### Finding the pressure for a set minimum direct gap in K2Sn2Se5 (C2/c)

Runs with PBEsol in GPAW 26.7.0 determine the pressure at which K2Sn2Se5 (C2/c) has a minimum direct gap of 0.89 eV, within 0.01 eV. The calculations use crystal structures relaxed beforehand with another method, r2SCAN. Only the settings 0, 1.5, 3 and 4.5 GPa are available for this search.

Starting at 0 GPa, the calculation gives 1.11 eV. The first result, from a setting at the end of the range, lies above the target. The remaining settings all lie on one side, and the search picks 3 GPa from them. This run returns 0.97 eV. A linear estimate from the last two runs puts the target near 4.7 GPa. The run at 4.5 GPa, the closest setting available, gives 0.89 eV. This meets the target of 0.89 eV within the tolerance, so no further run follows.